**Finding the pressure that gives Tl4Pt (Im-3m) a target mean nearest-neighbour distance**

The task is to find the pressure that gives Tl4Pt (Im-3m) a mean nearest-neighbour distance of 2.7974 Å, to within 0.0040 Å. The runs use r2SCAN in VASP. Calculations are available only at the following settings: 0, 1, 2, 3 and 4 GPa.

We start at 0 GPa and obtain 2.8733 Å. The value so far is too high. Since pressure usually brings the atoms closer together, the next run moves to 1 GPa, which gives 2.8503 Å. The last two runs, joined by a straight line, point to about 3.3 GPa. The run at 3 GPa, the nearest setting, gives 2.8136 Å. From the last two runs, a linear estimate gives about 3.9 GPa. The closest available setting, 4 GPa, yields 2.7983 Å. Here the result meets the tolerance, and the search ends.